The search covers 13 crystals that contain gallium. Elastic constant C11 is calculated successively with r2SCAN+D3(BJ) in GPAW 26.7.0 until a value within 4.00 GPa of 145.01 GPa is found. Earlier calculations give the following volume per atom for each candidate.

```json
[
  {"candidate": "AlGa2As3 (I-4m2)", "volume per atom (Å³)": 22.611},
  {"candidate": "GaP (wurtzite)", "volume per atom (Å³)": 20.301},
  {"candidate": "GaAs (wurtzite)", "volume per atom (Å³)": 22.573},
  {"candidate": "AlGaInP3 (P3m1)", "volume per atom (Å³)": 21.911},
  {"candidate": "Ga2TeSe (P3m1)", "volume per atom (Å³)": 27.396},
  {"candidate": "GaAlP2 (P-4m2)", "volume per atom (Å³)": 20.325},
  {"candidate": "AlGa2P3 (I-4m2)", "volume per atom (Å³)": 20.321},
  {"candidate": "AlGaInSb3 (P3m1)", "volume per atom (Å³)": 30.539},
  {"candidate": "Ga2TeSe (P6_3mc)", "volume per atom (Å³)": 27.375},
  {"candidate": "AlGaInAs3 (P3m1)", "volume per atom (Å³)": 24.347},
  {"candidate": "AlGa2Sb3 (I-4m2)", "volume per atom (Å³)": 28.501},
  {"candidate": "GaIn3Te4 (P3m1)", "volume per atom (Å³)": 34.298},
  {"candidate": "GaIn3Se4 (P3m1)", "volume per atom (Å³)": 28.171}
]
```

For crystals that contain gallium, earlier results indicate that the elastic constant C11 is mostly lower where the volume per atom is larger. Candidates are selected accordingly.

1. First calculated: Ga2TeSe (P6_3mc), with an elastic constant C11 of 89.67 GPa.
2. This is too low, so a crystal with a smaller volume per atom is next: AlGaInP3, with 21.911 Å³. It gives 152.14 GPa.
3. A straight line through the last two results puts the target at a volume per atom of about 22.535 Å³. Of the candidates left, GaAs comes nearest, at 22.573 Å³, and it gives 146.09 GPa.

The crystal sought has been found, after three runs.